Out of 13 films with (0001) faces, we want the one with an electron affinity of 3.63 eV, give or take 0.20 eV. Each candidate gets its own PBE run in CP2K 2026.2. First, the band gap of each candidate. These come from earlier calculations.

| candidate | crystal structure | film | band gap (eV) |
|---|---|---|---|
| Si(0001) | P6_3/mmc | 15.9 Å, H-capped | 0.908 |
| Y2O3(0001) | R-3c | 7.6 Å | 2.707 |
| GeO2(0001) | P3_221 | 11.4 Å | 3.351 |
| Ga2O3(0001) | R-3c | 9.0 Å | 2.530 |
| Li3Bi(0001) | P6_3/mmc | 8.5 Å | 1.012 |
| Na3P(0001) | P6_3/mmc | 4.4 Å | 0.479 |
| ScAl2GaO6(0001) | – | 9 Å, Sc at the surface | 2.696 |
| Rh2S3(0001) | – | 8 Å, Rh at the surface | 0.222 |
| MgSiO3(0001) | R-3 | 9.1 Å | 4.306 |
| CO2(0001) | P3_121 | 7.7 Å | 5.338 |
| Te(0001) | P3_221 | 6.0 Å | 0.502 |
| Rh4Ir2S9(0001) | – | 8 Å, Ir at the surface | 0.164 |
| La2O3(0001) | P-3m1 | 18.1 Å | 3.948 |

For films with (0001) faces, a larger band gap mostly goes with a smaller electron affinity. That is what earlier results show. So it guides our choice.

The first run is Li3Bi(0001), and it gives 2.16 eV.

The value is too low, so we move to a smaller band gap. We take Rh4Ir2S9(0001) (0.164 eV) and get 5.05 eV.

Draw a straight line through the last two results. Target at a band gap of about 0.581 eV. So we take Te(0001), whose band gap is 0.502 eV. That gives 5.15 eV.

The result for Te(0001) moved away from the target. That goes against the rule of thumb. So the band gap isn't all that counts. We keep going. Since the last result is too high, the next candidate has a larger band gap: Si(0001), at 0.908 eV, giving 3.60 eV.

That is close enough to 3.63 eV. We are done after four runs.